**The energy above the bulk of sheets that contain tellurium: picking a crystal that meets a target**

Our goal is a crystal with an energy above the bulk of 0.463 J/m², allowing 0.006 J/m² either way. There are 11 sheets that contain tellurium to choose from, and each calculation, done with rev-vdW-DF2 in VASP, covers one of them. From earlier calculations we already know the layer spacing of every candidate:

```json
[
  {"candidate": "ZnSiTe3", "form": "2 layers", "layer spacing (Å)": 9.806},
  {"candidate": "Sn2TeSe", "form": "2 layers", "layer spacing (Å)": 6.056},
  {"candidate": "NbWTe2S2", "form": "2 layers", "layer spacing (Å)": 6.403},
  {"candidate": "Cu2TeS", "form": "2 layers", "layer spacing (Å)": 5.775},
  {"candidate": "Sb4Te3Se3", "form": "2 layers", "layer spacing (Å)": 9.899},
  {"candidate": "Zr4Te5Se3", "form": "2 layers", "layer spacing (Å)": 6.554},
  {"candidate": "WMoTe2Se2", "form": "3 layers", "layer spacing (Å)": 6.979},
  {"candidate": "HfVTe2S2", "form": "2 layers", "layer spacing (Å)": 6.430},
  {"candidate": "WMoTe2S2", "form": "3 layers", "layer spacing (Å)": 6.889},
  {"candidate": "VMoTe4", "form": "2 layers", "layer spacing (Å)": 6.867},
  {"candidate": "Cr2TeSe2", "form": "3 layers", "layer spacing (Å)": 9.093}
]
```

This trend holds for sheets that contain tellurium in earlier results: a larger layer spacing mostly comes with a lower energy above the bulk. It helps us decide which candidate to try. As a first try we take Cr2TeSe2. The calculated energy above the bulk is 0.405 J/m². This is too low, so a crystal with a smaller layer spacing is chosen next: WMoTe2Se2, with a layer spacing of 6.979 Å. It gives 0.338 J/m². The value for WMoTe2Se2 went the wrong way. This shows that the layer spacing is only a rough guide. Since the result is too low, Sn2TeSe comes next. Its layer spacing of 6.056 Å is smaller. The calculation gives 0.466 J/m². This crystal fits the target, and the search is done.